This part of the work searches over strain along [11-20] under uniaxial stress for TaWTeSe3 (P3m1) until its mean nearest-neighbour distance matches 2.604 Å to within 0.001 Å, using optB86b-vdW calculations in VASP. We can carry out the calculations at -2.4, -1.6, -0.8 and 0 %, and at no other settings.

At 0 %, the starting point, the result is 2.608 Å. Our current value is too high, and stretching a crystal usually moves its atoms apart. That tells us which side to search, so the next setting was -0.8 %, giving 2.604 Å. That result falls inside the tolerance, which completes the search.